For BP (P-6m2), the question was at which biaxial strain in the (0001) plane its in-plane stress would equal -5.3 GPa, to within 1.0 GPa. Runs with GFN1-xTB in tblite were made to answer it. The calculations were restricted to the settings -2, -1, +1 and +2 %, and no other values were accessible.

The search began at +1 %, which gave 5.3 GPa. At this stage the result was too high. It is known that more stretching needs more tensile stress, so the search moved to -1 %. There the value was -6.0 GPa. Since this fell within the tolerance, the search stopped after two runs.